## Search over biaxial strain in the (0001) plane for a target density of Co2Cu3 (R-3m)

Runs with PBEsol in VASP 6.6.1 were carried out on Co2Cu3 (R-3m) to find the biaxial strain in the (0001) plane that gives a density of 9.54 g/cm³, within 0.04 g/cm³. Only the settings -3, -1.5, 0, +1.5 and +3 % are available for the runs.

A first run was made at 0 %, giving 9.36 g/cm³. The result so far is too low. Given that stretching a crystal usually lowers its density, the appropriate next setting is −1.5 %, and the value obtained with it is 9.55 g/cm³.

This agrees with the target of 9.54 g/cm³ within the tolerance. The search is therefore completed, after two runs. Interpolation between the runs places the exact value of 9.54 g/cm³ at about −1.42 %.